For CaHfFe2O6 (R32), a density of states near the Fermi level of 0.55 states/eV per atom is targeted, with a tolerance of 0.01 states/eV per atom. The pressure is varied, and each setting is calculated with PBEsol in VASP. The search is restricted to 0, 1.5, 3 and 6 GPa, since runs are possible at these settings alone.

The search begins at 0 GPa, which gives 0.49 states/eV per atom.

The first run was made at an extreme setting. Its result was too low. This left only the settings on one side as candidates. The next choice was 3 GPa, which gave 0.51 states/eV per atom.

The result moved toward the target without reaching it. A run further along, at 6 GPa, gives 0.58 states/eV per atom.

No available setting gives a result within the tolerance. The target of 0.55 states/eV per atom is bracketed by the neighbouring settings 3 GPa and 6 GPa. Of these, 6 GPa comes closest, with 0.58 states/eV per atom. A straight line through the two results meets the target at roughly 4.7 GPa.